# Search for a target minimum direct gap among crystals that contain fluorine

I look among 11 crystals that contain fluorine for one with a minimum direct gap of 6.788 eV, to within 0.200 eV. Each candidate is calculated in turn with PBE0@PBE in GPAW. The structures were relaxed beforehand with r2SCAN, not with the method used here.

For all candidates the mean atomic mass is known beforehand, as listed here:

\begin{tabular}{lr}
\hline
candidate & mean atomic mass (u) \\
\hline
Rb2NaAlF6 (Fm-3m) & 33.49 \\
Cs2NaAlF6 (Fm-3m) & 42.98 \\
LiAsF6 (R-3) & 24.48 \\
Cs3AlF6 (Fm-3m) & 53.97 \\
Tl2SiF6 (Fm-3m) & 61.20 \\
AgAuF4 (I4/mcm) & 63.47 \\
K2NaAlF6 (Fm-3m) & 24.22 \\
K2PdF4 (P4/mmm) & 37.23 \\
CaF2 (rutile) & 26.02 \\
Na2ClF (P4/mmm) & 25.11 \\
TlAsF6 (R-3) & 49.16 \\
\hline
\end{tabular}

In earlier results for crystals that contain fluorine, mean atomic masses and minimum direct gaps mostly move in opposite directions, a higher mean atomic mass with a smaller minimum direct gap. That guides which candidate I try.

I begin with Cs3AlF6 and get 9.465 eV. Too high, so next a crystal with a higher mean atomic mass: AgAuF4, at 63.47 u. It gives 3.874 eV. Linear estimate: a mean atomic mass of about 58.52 u. Among the remaining crystals Tl2SiF6 comes closest at 61.20 u. It gives 6.752 eV. This is the crystal sought. Search finished after three runs.